We look for the share of S replaced by N that brings the lattice parameter b of LaSO (Cmce) to 5.787 Å (tolerance 0.004 Å), calculating with PBEsol in Quantum ESPRESSO 7.5. Settings available for runs: 0, 8.33, 12.5 and 25 %. Intermediate values are not covered.

Starting at 0 %, the result is 5.873 Å. 12.5 % is tried next and gives 5.827 Å. It was the only direction left, because the first run used an extreme setting and its value was too high. A straight line through the last two runs reaches the target at about 23.4 %. The nearest available setting is 25 %, which gives 5.789 Å. With this result inside the tolerance, the search is complete.